At what pressure does the lattice parameter b of ZrSi2GeO8 (C2/m) come to 5.7889 Å? A result within 0.0020 Å is accepted, and each run is made with r2SCAN in VASP 6.6.1. The settings at which a calculation may be performed are restricted to 0, 2, 4, 6 and 8 GPa.

First, the calculation is carried out at 8 GPa. The result is 5.7695 Å. The next setting is fixed by the observation that pressure usually shortens the lattice parameters. As the present value is too low, the run is made at 6 GPa. It gives 5.7786 Å. From a linear estimate based on the last two results, the target should be reached near 3.7 GPa. The run is therefore made at 4 GPa, the closest setting available, and 5.7880 Å is obtained. The result agrees with the target within the tolerance, so the search is stopped after three runs.